Target: a maximum zone-centre phonon frequency without LO shift of 345.99 cm⁻¹, within 6.00 cm⁻¹, among 12 crystals that contain cobalt. Candidates are computed in turn with PET-OMat-S in UPET.

Each candidate's mean atomic mass is known beforehand and listed below.

\begin{tabular}{lrr}
\hline
candidate & structure & mean atomic mass (u) \\
\hline
Fe2CoSn & F-43m & 72.3 \\
TaCoSn & half-Heusler & 119.5 \\
CoPdSiGe & P4mm & 66.5 \\
Co5Ni2Cu & P3m1 & 59.4 \\
CoNi2RuSi8 & Cmmm & 41.8 \\
CoNi2RuSi8 & P4/mmm & 41.8 \\
MnZnCo4S8 & F-43m & 43.8 \\
Co3Ag & Pmmm & 71.2 \\
FeCoPd2 & P2/m & 81.9 \\
CoPtRuSi6 & P3m1 & 58.2 \\
FeCo3Pt2 & P3m1 & 103.8 \\
Co5Ni4 & I4/mmm & 58.8 \\
\hline
\end{tabular}

The choice is guided by earlier results for crystals that contain cobalt: a higher mean atomic mass has mostly come with a lower maximum zone-centre phonon frequency without LO shift.

1. First candidate: FeCo3Pt2, with a maximum zone-centre phonon frequency without LO shift of 277.17 cm⁻¹.
2. To go up, the next choice is FeCoPd2, whose mean atomic mass of 81.9 u is lower. It gives 255.33 cm⁻¹.
3. Moving away from the target, FeCoPd2 shows that mean atomic mass is not the only factor. The search goes on. Since the result falls short of the target, the next candidate is chosen with a lower mean atomic mass. This is MnZnCo4S8, with a mean atomic mass of 43.8 u, and its calculation yields 385.43 cm⁻¹.
4. Linear estimate: a mean atomic mass of about 55.4 u. Nearest remaining candidate CoPtRuSi6 (58.2 u), result 362.19 cm⁻¹.
5. A straight line through the last two results puts the target at a mean atomic mass of about 68.2 u. Of those left, CoPdSiGe comes nearest (66.5 u) and gives 345.05 cm⁻¹.

The result meets the target of 345.99 cm⁻¹, which ends the search with this crystal.